**Choice of biaxial strain in the (010) plane for a target volume per atom of ZrHf2NbO8 (Amm2)**

Runs with PET-OMAD-S in UPET determine at which biaxial strain in the (010) plane the volume per atom of ZrHf2NbO8 (Amm2) comes to 10.865 Å³, within 0.010 Å³. Runs can be made at -0.5, 0, +0.5 and +1 % and at no other settings.

The first run, at 0 %, gives 10.735 Å³. The current value is too low, and stretching a crystal usually gives it more volume. The search therefore moves to +1 %, which yields 10.864 Å³. This lies within the tolerance, and the search is complete.